Screening crystals that contain arsenic by mean nearest-neighbour distance

The aim is to find, among 13 crystals that contain arsenic, one with a mean nearest-neighbour distance of 2.6695 Å ± 0.0400 Å. Candidates are calculated one by one with PET-OMat-S in UPET.

For each candidate, the mean atomic mass is known in advance. The values are:

```
candidate            mean atomic mass (u)
NiAs2O6 (P-31m)                      33.8
CsHg4As3 (P4/mmm)                   145.0
B4As2PN (P-42m)                      29.8
ZrCuSiAs (P4/nmm)                    64.4
Eu2MnCrAs4 (Imm2)                    88.8
Pt6SbAs (P4/nmm)                    170.9
SrMnBiAs (I4/mmm)                   106.6
In8As3P5 (Pm)                        81.1
Ca2AsCl (P3m1)                       47.6
InSbAsP (Pmm2)                       85.6
Mg3AsH3 (Pm-3m)                      21.6
Al2GaBSbAs5 (R3m)                    63.1
Al3Ga3Sb4As2 (Pmm2)                  77.2
```

In earlier results for crystals that contain arsenic, mean atomic mass and mean nearest-neighbour distance mostly rise together. We pick candidates with this in mind.

The search begins with In8As3P5. The calculated mean nearest-neighbour distance is 2.5977 Å.

This is too low. A crystal with a higher mean atomic mass is next: Eu2MnCrAs4, with 88.8 u. It gives 2.6958 Å.

That is within the tolerance, so this crystal is the one sought. The search took two runs.